There are 12 crystals of space group I4/mmm that contain aluminium. We need one with a density of 4.0 g/cm³ within 0.4 g/cm³. Each candidate is run separately with HSE06 in the unnamed plane-wave code. The mean atomic mass of each candidate is already known:

```
candidate  mean atomic mass (u)
AlCu7                     58.98
AlGa3P2N2                 40.76
V2Al                      42.96
TaAl3                     65.47
AlRu7                     91.81
TaAl5Pt2                  88.25
AlHg2                    142.72
AlAg2                     80.91
AlIr7                    171.57
VAl3                      32.97
AlAu2                    140.31
Al2Ni5Cu                  51.37
```

Earlier results for crystals of space group I4/mmm that contain aluminium show that a higher mean atomic mass mostly goes with a higher density. This guides the choice. We start with TaAl3. Result: 6.9 g/cm³. Above target. Next candidate: VAl3, whose mean atomic mass is lower at 32.97 u. Result: 3.8 g/cm³. This is the crystal in question, and the search is done.